Aim: to find which of 11 crystals that contain silver has an elastic constant C12 of 30 GPa, within 3 GPa. The elastic constant C12 is calculated with PBE in VASP 6.6.1, one candidate at a time.

Earlier calculations give the following values of formation energy for the candidates.

| candidate | structure | formation energy (eV/atom) |
|---|---|---|
| CuAgCl2 | R3m | -0.42 |
| K2InAgCl6 | Fm-3m | -1.34 |
| Na3Ag2Cl5 | R-3m | -1.27 |
| MnAgSi | half-Heusler | 0.37 |
| Li2TlAg | Heusler | -0.23 |
| Ag2Hg | P6/mmm | 0.11 |
| CoAg | P4/nmm | 0.22 |
| AgAuO | P4/mmm | 0.21 |
| K2AlAgCl6 | Fm-3m | -1.50 |
| Li2AgBi | Heusler | -0.36 |
| CuAgBr2 | P3m1 | -0.36 |

Within crystals that contain silver, the formation energy and the elastic constant C12 have so far tended to rise together, those with a higher formation energy mostly having a higher elastic constant C12. This informs the selection.

The calculation of AgAuO, as first candidate, yields 120 GPa.

Above target. Next: K2AlAgCl6, lower formation energy (-1.50 eV/atom). Result: 21 GPa.

On a linear estimate the target corresponds to a formation energy of about -1.34 eV/atom. Among those left, K2InAgCl6 lies closest with -1.34 eV/atom. Its result is 19 GPa.

Deviation from the rule for K2InAgCl6: result further from target. The formation energy is not all that counts. Search continued. Since the value lies below the target, Na3Ag2Cl5 is chosen for its higher formation energy of -1.27 eV/atom. Its result is 24 GPa.

Since the value lies below the target, CuAgCl2 is chosen for its higher formation energy of -0.42 eV/atom. Its result is 28 GPa.

That identifies the crystal in question, and the search stops here.